Task: find which of 10 crystals that contain sulfur has an effective electron mass of 0.459 mₑ, within 0.030 mₑ. The effective electron mass is calculated for one candidate at a time with r2SCAN+D4 in the unnamed code.

Starting point: band gap per candidate, from earlier calculations.

| candidate | structure | band gap (eV) |
|---|---|---|
| Mg2InAgS4 | I-42m | 2.3 |
| Bi2SCl2O | P-4m2 | 1.6 |
| ZnGaCuS3 | Cm | 1.0 |
| AlGaTeS2 | Cc | 2.4 |
| Cu2SO4 | Fddd | 1.6 |
| In2Se2S | Imm2 | 1.2 |
| CuInS2 | P6_3/mmc | 1.3 |
| Li3SI | R3 | 4.1 |
| Be4SO3 | P-43m | 3.3 |
| H4CSN2 | P2_1/c | 4.7 |

Earlier results for crystals that contain sulfur show that those with a larger band gap mostly have a larger effective electron mass. This guides the choice of candidates.

Run 1: AlGaTeS2, 0.400 mₑ. The value falls short of the target. Next is Be4SO3, which has a larger band gap (3.3 eV). Result: 0.460 mₑ. That matches the target of 0.459 mₑ, so this crystal is the one sought. The search is complete after two runs.